The question here is which strain along [0001] under uniaxial stress sets the mean nearest-neighbour distance of Hf4Ti3N7 (R-3m) to 2.1951 Å, within 0.0008 Å, and we answer it with MACE-MPA-0 calculations in MACE. The available settings are 0, +1.5, +3 and +4.5 %, and no others.

We start at +4.5 % and obtain 2.2115 Å.

The value so far is too high. Since stretching a crystal usually moves its atoms apart, the next run moves to +3 %, which gives 2.2061 Å.

From a linear estimate through the last two runs, the target lies at about -0.1 %. The closest setting we can use is 0 %, which gives 2.1955 Å.

This is close enough to the target of 2.1951 Å, which ends the search after three runs.

All runs discussed above appear below, listed in the order in which they ran.

\begin{tabular}{lr}
\hline
strain (\%) & mean nearest-neighbour distance (Å) \\
\hline
4.5 & 2.2115 \\
3 & 2.2061 \\
0 & 2.1955 \\
\hline
\end{tabular}